This entry determines, by calculations with LDA in SIESTA, the thickness of a film with (100) faces that brings the ionisation energy of Al2GaAs3 (Imm2) to 5.331 eV within 0.010 eV. All structures used here had first been relaxed with PBE. Results can be obtained at 4.1, 6.1, 8.1 and 10.2 Å and at no other setting.

A first run at 4.1 Å gives 5.589 eV. At the extreme setting used first, the value was too high. This leaves only the settings on one side to be tried. The run at 6.1 Å gives 5.355 eV. Since the last step helped but fell short, the setting is taken further, to 8.1 Å, where the result is 5.330 eV. This falls within the tolerance of the target, so the search ends.